## Identification of a crystal with a given mean nearest-neighbour distance among crystals of space group Pm

Calculations with r2SCAN in the unnamed plane-wave code are used to find, among 10 crystals of space group Pm, one with a mean nearest-neighbour distance of 2.128 Å within 0.030 Å. Each calculation treats a single candidate.

For all candidates the mean atomic mass is available in advance. It is listed below.

| candidate | mean atomic mass (u) |
|---|---|
| BaSrZrTiO6 | 46.00 |
| Ni4Pd4Si5Ge3 | 63.67 |
| RbKBa3Sr3 | 99.93 |
| Al2GaIn | 59.63 |
| Ni8Si3Ge5 | 57.31 |
| Cd4Te3Se | 113.93 |
| Ni4Ru4Si5Ge3 | 62.34 |
| PdRu3Si2Ge2 | 76.38 |
| Al3Ga2InN6 | 34.94 |
| HfTi7Si8 | 46.14 |

The selection relies on a trend found earlier for crystals of space group Pm: a higher mean atomic mass mostly accompanies a larger mean nearest-neighbour distance.

Starting with Cd4Te3Se, one obtains 2.750 Å. This is too high, so a crystal with a lower mean atomic mass is taken next: RbKBa3Sr3, with a mean atomic mass of 99.93 u. It gives 4.420 Å. Against the expected tendency, RbKBa3Sr3 lies further from the target than the previous candidate. The mean atomic mass is thus not the only factor, and the search goes on. Since the value is too high, the search moves to a lower mean atomic mass and takes Al3Ga2InN6 (34.94 u), which yields 1.914 Å. Joining the two most recent results by a straight line indicates a mean atomic mass of about 40.49 u. Among those left, BaSrZrTiO6 (46.00 u) lies nearest and gives 2.116 Å. This crystal is therefore the one sought, and the search ends.